Search over share of As replaced by P for a target static permittivity of AlAs (zinc blende)

It is to be determined at which share of As replaced by P the static permittivity of AlAs (zinc blende) is 10.45, with a tolerance of 0.06. PBE calculations in VASP 6.6.1 are used for this. The runs are limited to 0, 25, 75 and 100 %, and no other settings can be calculated.

A first run was made at 0 %, giving 11.59. The first run used an extreme setting and gave too high a value. The search can therefore proceed in one direction only, and 75 % is selected next. The result is 10.68. Drawing a straight line through the last two results gives about 94 % for the target. At 100 %, the nearest setting available, 10.41 was found. The result lies within the tolerance of the target, and no further runs are made. In total, three runs were required.